Screening crystals of three elements for a chosen mean nearest-neighbour distance

In this section I try to find which of 11 crystals of three elements has a mean nearest-neighbour distance of 2.5647 Å to within 0.0100 Å, calculating the mean nearest-neighbour distance of one candidate after another with LDA in SIESTA. The table below lists the known mean atomic mass of all the candidates.

```
candidate,structure,mean atomic mass (u)
GaIn2S4,P3m1,61.09
Ti2TeS3,P3m1,53.25
NbCoMo,Ima2,82.60
CuPH4,Cmmm,16.43
VCoSi2,P4/mmm,41.51
In2AsP,P4/mmm,83.88
NaLi5Bi2,P3m1,59.46
LiZnGe,P6_3mc,48.32
Ag2BrF,P4/mmm,78.66
WSbI,P-6m2,144.17
Ga4Se3S3,P2/m,61.20
```

Among crystals of three elements, previous results suggest that when the mean atomic mass is higher, the mean nearest-neighbour distance is mostly larger too, so this relation was used to select candidates.

1. I started with Ti2TeS3, and its mean nearest-neighbour distance comes out as 2.4701 Å.
2. The value is below the target, so the search moves to a candidate with a higher mean atomic mass. This is Ga4Se3S3, whose mean atomic mass is 61.20 u, and it gives 2.4336 Å.
3. Contrary to the rule of thumb, the result for Ga4Se3S3 went away from the target, showing that the mean atomic mass is not all that counts, and so the search carries on. Because the last result is too low, Ag2BrF was taken next, as its mean atomic mass of 78.66 u is higher, and the calculation gives 2.5593 Å.

This meets the target of 2.5647 Å within the tolerance, so the search ends with this crystal after three runs.